We want to find the biaxial strain in the (100) plane at which CoSbS (Pmn2_1) has a density of 6.95 g/cm³, within 0.01 g/cm³. The runs are done with optB88-vdW in VASP. Keep in mind that calculations are available only at -3, -2, -1 and 0 %, so the answer has to be one of these settings.

Starting at 0 %, we find 6.77 g/cm³. So far the result is too low. Recall that stretching a crystal usually lowers its density. Following that, we try -1 % next and obtain 6.86 g/cm³. The linear estimate through the last two runs is about -2.0 %. At -2 %, the nearest setting available, the result is 6.95 g/cm³. That is within the tolerance, which ends the search after three runs.